Among 11 crystals of space group Pm, which one has a Debye temperature close to 309.8 K? We accept anything within 9.0 K. Each run is a PET-OMat-S calculation in UPET 0.3.1. First, the known values. Earlier calculations give each candidate's mean nearest-neighbour distance, as listed here.

\begin{tabular}{lr}
\hline
candidate & mean nearest-neighbour distance (Å) \\
\hline
Fe3NiSb7As & 2.5182 \\
Nb3Ni3Si2GeSn & 2.4037 \\
Co2Pd2SiGe & 2.3581 \\
Mg3ZnTe2SeS & 2.5599 \\
Zn2Cd2Te2SeS & 2.5737 \\
Ni4PdPt3Si8 & 2.3480 \\
Cr3Ru3P2 & 2.3500 \\
Mg2CdCuO4 & 2.0050 \\
Co2Ni2SiGe & 2.3278 \\
V3Ni4Si & 2.4390 \\
Ta3W4Mo & 2.6473 \\
\hline
\end{tabular}

Here is a rule of thumb for crystals of space group Pm. When the mean nearest-neighbour distance is larger, the Debye temperature is mostly lower. Earlier results support this, and we use it to choose.

We start with Cr3Ru3P2. The result is 445.1 K. Too high. We move to Ta3W4Mo, whose mean nearest-neighbour distance is larger at 2.6473 Å. That gives 305.8 K. That is close enough to the target. This crystal is the one, and it took two runs to find.